**Biaxial strain in the (010) plane required for a given volume per atom of Si6GeC (Pm)**

For Si6GeC (Pm), the biaxial strain in the (010) plane is adjusted until the calculated volume per atom lies within 0.050 Å³ of 17.868 Å³. All runs use PBEsol in VASP. Only the settings 0, +1, +2 and +3 % can be computed.

The search begins at 0 %, where the value obtained is 17.548 Å³. The current result is too low, and stretching a crystal usually gives it more volume. The search therefore moves to +1 %. Result: 17.777 Å³. The last step moved in the right direction but not far enough, so the next run is at +3 %, further on. It gives 18.249 Å³. The results at +1 % and +3 % lie on either side of the target. A run at +2 %, between them, gives 18.012 Å³. Between the neighbouring settings +1 % and +2 % the result passes 17.868 Å³, yet both results lie outside the tolerance. The best available setting is +1 %, giving 17.777 Å³. A linear estimate puts the target at roughly +1.4 %.